The aim is to find, among 10 crystals that contain zinc, one with a mean nearest-neighbour distance of 2.2702 Å within 0.0200 Å. Candidates are calculated one at a time with PET-MAD-S 1.6 in UPET 0.3.1. The following table lists the mean atomic mass of each candidate, which is already known.

| candidate | structure | mean atomic mass (u) |
|---|---|---|
| ZnHg2TeSe2 | Immm | 125.35 |
| CaZn3Cu2 | P6/mmm | 60.55 |
| ZnAu2SiS4 | I-4 | 76.96 |
| Zn3Te2Se | C2/m | 88.39 |
| ZnGeN2 | P2_1/c | 41.51 |
| Zn3BeCd4Te8 | Pm | 104.72 |
| Zn3Sn2PbP6 | P-4m2 | 68.88 |
| ZnTe | NiAs type | 96.49 |
| CaZn2SbP | Pmmm | 64.71 |
| ZnBeGe2As2P2 | C2 | 53.93 |

Within crystals that contain zinc, earlier data show that crystals with a higher mean atomic mass mostly also have a larger mean nearest-neighbour distance. This is used to direct the search.

The first candidate is Zn3BeCd4Te8, whose mean nearest-neighbour distance comes out as 2.6467 Å. As the value is above the target, Zn3Sn2PbP6 is tried next, having a lower mean atomic mass (68.88 u). It yields 2.4253 Å. A linear estimate places the target at a mean atomic mass of about 43.77 u. Among the remaining candidates, ZnGeN2 is nearest with 41.51 u, and its result is 1.8872 Å. The last two results, joined by a straight line, point to a mean atomic mass near 60.99 u. The closest remaining candidate, CaZn3Cu2 (60.55 u), gives 2.6113 Å. A straight line through the last two results puts the target at a mean atomic mass of about 51.58 u. Of the candidates left, ZnBeGe2As2P2 comes nearest (53.93 u), and it gives 2.2780 Å. With the target at 2.2702 Å, this result is close enough, and the search concludes with this crystal.